Search among films that contain tantalum for a target density of states near the Fermi level

Among 10 films that contain tantalum, we looked for a density of states near the Fermi level of 0.310 states/eV per atom to within 0.040 states/eV per atom, calculating one candidate at a time with PBE in Quantum ESPRESSO 7.5. Each candidate's mean nearest-neighbour distance had been calculated earlier. These values are given below.

```
candidate       crystal structure                     film  mean nearest-neighbour distance (Å)
Ta2Au(001)                      –  10 Å, Au at the surface                                 2.84
ZrTa2C3(10-10)              P-3m1                    5.6 Å                                 2.04
Ta2NbGe6(001)                C222                   20.5 Å                                 2.64
Ta2W2Mo(110)                 I4mm                    9.1 Å                                 2.71
TaC(001)                rock salt                   11.2 Å                                 2.19
TaWMo(11-20)                 P3m1                    4.5 Å                                 2.59
TaWMo2(010)                     –    9 Å, W at the surface                                 2.72
TaNiSi2(100)               Pmn2_1                    6.1 Å                                 2.39
Ti3Ta(10-10)                    –  11 Å, Ta at the surface                                 2.63
ZrTaC2(110)                P4/mmm                    4.6 Å                                 2.20
```

For films that contain tantalum, earlier results indicated that the density of states near the Fermi level is mostly higher where the mean nearest-neighbour distance is larger. The choice was guided by this.

First calculated was Ta2W2Mo(110), with a density of states near the Fermi level of 0.750 states/eV per atom. The value was above the target. We moved to a smaller mean nearest-neighbour distance and took TaNiSi2(100) (2.39 Å), which gave 0.563 states/eV per atom. This was too high, so a crystal with a smaller mean nearest-neighbour distance came next: TaC(001), whose mean nearest-neighbour distance is 2.19 Å. It gave 0.333 states/eV per atom. It was within the tolerance, so this crystal was the one sought and the search stopped.